**Solution: choosing among crystals of space group I4_1/amd that contain nitrogen by elastic constant C33**

Out of 8 crystals of space group I4_1/amd that contain nitrogen, we want the one with an elastic constant C33 of 179.4 GPa, within 10.0 GPa. Calculations use MACE-MPA-0 in MACE and treat one candidate at a time.

The formation energy of every candidate is already known from previous calculations. The values are collected here:

| candidate | formation energy (eV/atom) |
|---|---|
| ScNO4 | -1.44 |
| CaLi4N2 | -0.53 |
| SrLi4N2 | -0.47 |
| BaLi4N2 | -0.40 |
| LaNO4 | -1.58 |
| YScN2 | -1.79 |
| Sc2N | -1.31 |
| Li4PbN2 | -0.16 |

What we know from crystals of space group I4_1/amd that contain nitrogen is that a higher formation energy tends to come with a lower elastic constant C33. The choice of candidates follows from this. For LaNO4, the first crystal we calculate, the elastic constant C33 is 318.1 GPa. That is too high, so the next candidate has a higher formation energy: CaLi4N2, with -0.53 eV/atom. It gives 129.8 GPa. As the value falls short of the target, the next candidate is chosen with a lower formation energy. This is Sc2N (-1.31 eV/atom), which yields 177.9 GPa. The answer is Sc2N: its result, 177.9 GPa, meets the target. In total, three runs were needed.